The aim here is to find, among 11 crystals of four elements, one with a Debye temperature of 599.8 K to within 20.0 K. Each candidate gets its own PBE calculation in the unnamed code, one after the other.

Below is the mean atomic mass for every candidate, known before the search starts.

```
candidate	structure	mean atomic mass (u)
In6SbAs3P2	Cm	91.4
Li2TaAsO6	R3	36.6
Mg2TiSiO6	R3	22.1
HfAlWC	R3m	100.3
KNaAu2S2	Amm2	86.7
Li4Zn4AsP3	P-43m	38.1
Be2CdHgS4	P3m1	57.4
La2ScAlO6	R3	44.6
Cd2Sn2As3P	C2	89.7
Zn5TeSe3S	Imm2	72.3
Cs4RbCa2As3	I4/mmm	92.2
```

Among crystals of four elements, a higher mean atomic mass has mostly gone with a lower Debye temperature in earlier results, so that is our guide here.

Starting with Be2CdHgS4, we get a Debye temperature of 294.7 K. The value is too low, so we went for Mg2TiSiO6, which has a lower mean atomic mass of 22.1 u. It gives 780.1 K. The straight line through the last two results reaches the target at a mean atomic mass of about 35.2 u, so Li2TaAsO6, with 36.6 u, is next. It comes out at 654.7 K. A straight line through the last two results puts the target at a mean atomic mass of about 42.9 u. Of the candidates left, La2ScAlO6 comes closest, with 44.6 u, and it gives 416.1 K. Going by a linear estimate from the last two results, the target lies at a mean atomic mass of about 38.4 u. The best match left is Li4Zn4AsP3 at 38.1 u, giving 455.8 K. After five runs, we have not found the crystal we were looking for. The results and the search rule point to a mean atomic mass between 36.6 u and 38.1 u, aiming at 599.8 K, yet no candidate left to try has a value there. Of everything computed, Li2TaAsO6 came closest with 654.7 K.